To find out which thickness of a hydrogen-capped film with (001) faces gives Si (diamond) a minimum direct gap of 2.683 eV, within 0.090 eV, we carry out a series of PBE calculations in GPAW 26.7.0. The crystal structures had been relaxed beforehand with PBEsol. Calculations are available only at the following settings: 4.1, 9.5, 14.9 and 20.4 Å.

A first calculation at 20.4 Å yields 0.884 eV. The opening run was placed at the edge of the range of settings. Its result fell short of the target, which leaves only the settings on one side to explore. Moving to 14.9 Å gives 1.034 eV. That moved in the right direction without reaching the target. A run further on, at 9.5 Å, gives 1.360 eV. Since the last step helped but fell short, we take a further step to 4.1 Å, which gives 2.622 eV. With that, the target is met within the tolerance, and the search ends.

Each run mentioned above appears in the table that follows, listed in the sequence in which it was made.

| thickness (Å) | minimum direct gap (eV) |
|---|---|
| 20.4 | 0.884 |
| 14.9 | 1.034 |
| 9.5 | 1.360 |
| 4.1 | 2.622 |